This section determines the strain along [001] under uniaxial stress that gives Ge5SnN8 (F-43m) a band gap of 1.389 eV, within 0.007 eV, from PBE calculations in VASP 6.6.1. The available settings are limited to -1.6, -0.8, 0, +0.8 and +1.6 %.

We start at 0 % and obtain 1.365 eV. This is too low, and a single run does not show which way to go, so we add a run at −1.6 %. It gives 1.415 eV.

The last two runs define a straight line that meets the target at about −0.77 %. We therefore calculate at −0.8 %, the nearest option, which gives 1.390 eV. This value is within the tolerance, which ends the search.